Using the unnamed code with r2SCAN, we determined which share of P replaced by S brings the density of states near the Fermi level of LaNi2P2 (I4/mmm) to 0.45 states/eV per atom, allowing a deviation of 0.01 states/eV per atom. Runs are available at 0, 5.56, 10 and 25 % and at no other settings.

We began at 25 %, which yields 0.65 states/eV per atom. Since the first run was made at an extreme setting and the value obtained was too high, the remaining settings all lie on one side. Of these, 5.56 % is the next, and it gives 0.55 states/eV per atom. This moves towards the target but does not reach it. Continuing in the same direction to 0 % yields 0.45 states/eV per atom. As this falls within the tolerance, the search stops, having taken three runs in total.

The runs discussed in this section are tabulated below in order of execution.

| share replaced (%) | DOS within 0.4 eV of the Fermi level (states/eV per atom) |
|---|---|
| 25 | 0.65 |
| 5.56 | 0.55 |
| 0 | 0.45 |